Candidates come from a set of 11 crystals of three elements, and PBEsol calculations in the unnamed code give the basal-plane Drude plasma energy of each in turn until one reaches 7.6 eV, within 0.1 eV. From earlier calculations, the Fermi velocity of every candidate is already known:

| candidate | structure | mean Fermi velocity (×10⁵ m/s) |
|---|---|---|
| TiAlW2 | P4/mmm | 4.09 |
| WGeC2 | P3m1 | 5.34 |
| Sc2SeS | R-3m | 4.24 |
| Ti2AlPt | I4/mmm | 3.36 |
| AlCuPt | P3m1 | 6.96 |
| Rh2WMo | P4/mmm | 7.16 |
| TiGa2Ag | P4/mmm | 4.87 |
| Nb2SiC | P-6m2 | 3.15 |
| TiNbAl2 | I4/mmm | 3.95 |
| Ta2GaC | R3m | 5.44 |
| Ta2RuW | P4/mmm | 3.82 |

The search draws on earlier results for crystals of three elements, which show that a higher Fermi velocity mostly comes with a higher basal-plane Drude plasma energy.

The search begins with TiNbAl2. Its basal-plane Drude plasma energy comes out at 4.5 eV.

Since the value is too low, the next choice is Rh2WMo, with a higher Fermi velocity of 7.16 ×10⁵ m/s. The calculation returns 7.5 eV.

This crystal is the one the search looks for, so the search ends here.